# Screening crystals that contain ruthenium for a target mean nearest-neighbour distance

Among 13 crystals that contain ruthenium, I look for one with a mean nearest-neighbour distance of 1.759 Å, within 0.030 Å, calculating one candidate at a time with rVV10 in the unnamed plane-wave code.

Each candidate's mean atomic mass, already known beforehand, is in the table below.

```
candidate,mean atomic mass (u)
IrRuSe4 (P2/m),102
Ru2Br3Cl3 (Amm2),69
Al2Ru (CdI2 type),52
Sr2HfRuO6 (P4/mmm),55
Al4RhRu3 (P4/mmm),64
Sr2TiRuO6 (P4/mmm),42
RuC3Br2O3 (C2/m),38
Al4RhRu3 (Im-3m),64
TiRuPb2O6 (P4/mmm),66
Ca2TiRuO6 (P4/mmm),33
Ba2TiRuO6 (P4/mmm),52
RuPBr (P-6m2),71
NbRuS4 (P-6m2),54
```

Among crystals that contain ruthenium, a higher mean atomic mass mostly goes with a larger mean nearest-neighbour distance, according to earlier results. That guides which candidate I try.

1. I start with RuC3Br2O3, which gives 1.558 Å.
2. That is too low, so I take a crystal with a higher mean atomic mass next: Al2Ru, whose mean atomic mass is 52 u. It gives 2.578 Å.
3. The linear estimate from the last two results points to a mean atomic mass of about 41 u. Sr2TiRuO6 is nearest among those left, with 42 u, and comes out at 2.127 Å.

After three runs, the search ends without a match. The results so far and the rule behind the search point to a crystal with a mean atomic mass between 38 u and 42 u, but none of the untried candidates lies in that range. The closest value comes from RuC3Br2O3, at 1.558 Å.